Searching among crystals of space group C2/m that contain chlorine for a chosen shear modulus

Which of 8 crystals of space group C2/m that contain chlorine reaches a shear modulus of 13.09 GPa, within 0.10 GPa? To answer this, I computed the shear modulus of one candidate at a time with SevenNet-l3i5+D3(BJ) in SevenNet. The volume per atom of every candidate is known from earlier calculations and is given in the following table.

```
candidate    volume per atom (Å³)
MgCdCl4                     23.55
LiBiCl4                     25.52
Zn3Bi2S2Cl8                 23.89
Hg3Bi2S2Cl8                 26.72
Mg3Bi2S2Cl8                 24.55
Cd3Bi2S2Cl8                 26.23
Hg3Sb2S2Cl8                 26.46
Na3Ag2Cl5                   21.53
```

For crystals of space group C2/m that contain chlorine, previous results indicate that the shear modulus is mostly lower when the volume per atom is larger. This guided my selection.

My first calculation was for Cd3Bi2S2Cl8, giving 10.44 GPa. The result lies below the target, which calls for a smaller volume per atom. I took Zn3Bi2S2Cl8, at 23.89 Å³, and its calculation gave 13.07 GPa. This agrees with 13.09 GPa within the tolerance, so no further candidates needed to be examined.